In this part I wanted to find out at which biaxial strain in its plane the film height of CaH2O2 (single layer) reaches 4.249 Å, within 0.008 Å. To answer this I ran calculations with PBE in GPAW. I could only run the calculations at -3, -1.5, 0, +1.5 and +3 %.

The first calculation was at 0 %, and the result was 4.208 Å. The value was below the target, but with only one run I did not know in which direction to change the setting. I therefore tried +3 % next and got 4.134 Å.

A linear estimate from the last two runs put the target at about -1.7 %. I could not use that value exactly, so I ran -1.5 % instead and obtained 4.246 Å. Since this lies within the tolerance, I took it as the final result and stopped.